### Tuning the maximum zone-centre phonon frequency without LO shift of VZn3 (Cu3Au type) by pressure

Target: a maximum zone-centre phonon frequency without LO shift of 284 cm⁻¹ for VZn3 (Cu3Au type), within 1 cm⁻¹. I vary the pressure and calculate with PBEsol, using VASP 6.6.1. The available settings are 0, 2, 4 and 8 GPa, and nothing in between.

I start at 8 GPa. It gives 305 cm⁻¹.

Since the first run sat at an extreme setting and gave too high a value, only one direction is left to search. The next run used 4 GPa. It gave 292 cm⁻¹.

The last two points, joined by a straight line, put the target near 1.5 GPa. Closest available: 2 GPa. It gives 285 cm⁻¹.

This is close enough to 284 cm⁻¹. The search ends after three runs.